Using SIESTA with PBE, I searched for the strain along [010] under uniaxial stress at which the uniaxial stress of CaBr2 (Pnnm) comes to −0.068 GPa, within 0.010 GPa. The runs are limited to the following settings: -1, -0.5, +0.5 and +1 %.

At +1 % the result is 0.144 GPa. More stretching needs more tensile stress. Given that the value is too high, −0.5 % is the sensible next setting, and it gives −0.072 GPa. That is within the tolerance, so the search stops here. For exactly −0.068 GPa, interpolation between the runs gives roughly −0.472 %.